This search looks for the pressure at which the lattice parameter c of Cd5HgTe6 (C2/m) comes to 7.67 Å, to within 0.03 Å. PBE calculations, run in CP2K 2026.2. We can compute at 0, 1, 2, 3 and 4 GPa, and at no setting in between.

Starting at 0 GPa: 7.92 Å. As pressure usually shortens the lattice parameters, a value that is too high calls for a step toward 2 GPa. That run gives 7.55 Å. Straight-line estimate: 1.4 GPa. Next run at 1 GPa, the nearest available, returns 7.68 Å. Close enough to the target of 7.67 Å. Search finished.